I went looking among 9 crystals of three elements for one with a density of states near the Fermi level of 0.16 states/eV per atom (tolerance 0.02 states/eV per atom), running VASP with LDA on one candidate after another. The structures themselves come from an earlier relaxation with rev-vdW-DF2. The mean atomic mass is already known for every candidate, and I list it below.

| candidate | mean atomic mass (u) |
|---|---|
| ZrMoTe4 (P-6m2) | 116.3 |
| SiSeI2 (C2/m) | 90.2 |
| In4SnC2 (R3m) | 86.0 |
| SnB4C2 (R3m) | 26.6 |
| Ti2Ge2Te5 (P-3m1) | 97.7 |
| WAsF (P-6m2) | 92.6 |
| Ga2Ge2Te5 (P-3m1) | 102.5 |
| WBiF (P-6m2) | 137.3 |
| TiPbTe3 (R3m) | 127.6 |

Earlier results for crystals of three elements show that those with a higher mean atomic mass mostly have a higher density of states near the Fermi level, so I used that to guide my choice.

The first crystal I calculated was TiPbTe3, which gave 0.59 states/eV per atom. Too high. Next I took In4SnC2, whose mean atomic mass is lower (86.0 u), and got 0.30 states/eV per atom. The result exceeded the target, and a candidate with a lower mean atomic mass was chosen, SnB4C2 at 26.6 u. This gave 0.17 states/eV per atom. So this one fits, and I did not need to look further.